The task was to find, by calculation with PBE in GPAW 26.7.0, the biaxial strain in the (010) plane at which Si3GeC6 (Cm) has an in-plane stress of -6.5 GPa within 0.7 GPa. Keep in mind that we can run it at -2.4, -1.2, +1.2 and +2.4 %, and at no other setting.

I started at +2.4 %, which gave 8.8 GPa. The value so far is too high. Since more stretching needs more tensile stress, the next setting belongs on the side that corrects this, so I tried +1.2 %, which gives 4.3 GPa.

Going by a straight line through the last two points, the target should be reached near -1.7 %. The nearest available setting, -1.2 %, gave -2.9 GPa. A straight line through the last two runs reaches the target at about -2.4 %. The nearest setting available is -2.4 %, which gave -6.1 GPa. That meets the target within the tolerance, so there was no need to go further. In all, the search used four runs.